At which strain along [010] under uniaxial stress does the transverse strain of Mg4ZnPd (C2/m) come to 0.370 %, within 0.040 %? Calculations with PBE in SIESTA answer this. Results are available for -1, -0.5, +0.5 and +1 %, and nowhere in between.

First, at +1 %: -0.367 %.

So far the result is too low, and a crystal that is stretched in one direction usually shrinks across it. This points to +0.5 % as the next setting. It gives -0.187 %.

A straight line through the last two runs reaches the target at about -1.05 %. The nearest available setting is -1 %, which gives 0.369 %.

Since this lies within the tolerance of the target, no further runs are needed.